We searched for the biaxial strain in the (111) plane at which the basal-plane phonon-limited resistivity at 300 K of W (bcc) equals 4.83 μΩ cm to within 0.06 μΩ cm. All runs used r2SCAN as implemented in the unnamed plane-wave code. Runs can be performed at -2, -1, +1 and +2 %, and at no other setting.

At -2 %, the first calculation gave 4.59 μΩ cm. Starting at the limit of the range, the first run gave too low a value. The remaining settings all lie on one side of it. Of these, +1 % comes next. Its run gives 5.41 μΩ cm. A linear estimate from the last two runs places the target near -1.1 %. We used the nearest available setting, -1 %, and obtained 4.79 μΩ cm. This lies within the tolerance of the target value. No further runs are needed.